Reaching a chosen work function in Sc4InN5 (C2/m) by adjusting the thickness of a film with (100) faces

We determine the thickness of a film with (100) faces at which the work function of Sc4InN5 (C2/m) reaches 3.659 eV within 0.010 eV, using PBEsol calculations in VASP. Within this study, simulations are restricted to 4.6, 9.2, 13.8 and 18.4 Å.

Starting from 9.2 Å, the result is 3.522 eV.

Below target after one run, the search continues at 4.6 Å, with a result of 3.663 eV. Since this matches the target of 3.659 eV within the tolerance, no further runs are needed.